The question here is simple: which pressure gives Co2Ni2Pd (R-3m) a density of states near the Fermi level of 1.16 states/eV per atom, to within 0.01 states/eV per atom? We answer it step by step with PBE calculations in SIESTA 5.4.2. These calculations start from crystal structures that had been relaxed with another method, namely PBEsol. You cannot pick any setting you like, though. A run can be carried out at 0, 5, 10 and 20 GPa only.

At 20 GPa, the first run comes out at 1.11 states/eV per atom. As the first run was made at an end of the range and fell short, there is just one direction left to explore. Trying 5 GPa gives 1.19 states/eV per atom. The last two runs define a straight line, which crosses the target near 10.6 GPa. The closest setting on offer is 10 GPa. It gives 1.16 states/eV per atom. That is close enough to the target of 1.16 states/eV per atom, and we can stop.